**Zr4HfO10 (R-3m): search over biaxial strain in the (0001) plane for a target volume per atom**

Calculations with PBEsol in the unnamed plane-wave code were used to find the biaxial strain in the (0001) plane that brought the volume per atom of Zr4HfO10 (R-3m) to 10.97 Å³, within 0.01 Å³. Runs were possible only at -1, 0, +1 and +2 %.

Run 1 was made at 0 % and gave 10.80 Å³. Since the value was too low and stretching a crystal usually gives it more volume, the setting was moved to +1 %. That run gave 10.88 Å³.

A straight line through the last two runs reached the target at about +2.1 %. The nearest available setting was +2 %, which gave 10.97 Å³. The result lay within the tolerance, so the search stopped there.

Runs, in the order made:

```
strain (%)  volume per atom (Å³)
0                          10.80
1                          10.88
2                          10.97
```